Using UPET 0.3.1 with PET-MAD-S 1.6, we search for the pressure at which TiNbSiGe (Pmmm) has a lattice parameter c of 4.3933 Å, to within 0.0100 Å. Runs can be done at 0, 2.5, 5 and 10 GPa, but not at any setting in between or beyond.

We start at 0 GPa and get 4.6218 Å. Physics helps here: pressure usually shortens the lattice parameters. As the current value is too high, we move to 5 GPa. The result is 4.5061 Å. A straight line through the last two runs reaches the target at about 9.9 GPa. The nearest available setting is 10 GPa, which gives 4.3990 Å. That meets the target of 4.3933 Å. The search is complete after three runs.